## Finding the biaxial strain in the (001) plane at which HfTiO4 (Pmn2_1) reaches a target band gap

At which biaxial strain in the (001) plane does the band gap of HfTiO4 (Pmn2_1) come to 3.35 eV, within 0.01 eV? Calculations with PBE, run in CP2K 2026.2, are used to settle this. Calculations are limited to a fixed set of settings, namely 0, +0.75, +1.5 and +2.25 %.

The initial run is made at 0 % and returns 3.38 eV. With the starting setting at the edge of what is available and its result above the target, the search can only proceed in one direction. It moves to +1.5 %, where the calculation returns 3.31 eV.

From the last two points, a linear estimate places the target at roughly +0.64 %. The run at +0.75 %, the closest setting on offer, returns 3.35 eV. This result lies within the tolerance around the target of 3.35 eV, so the search stops here after three runs.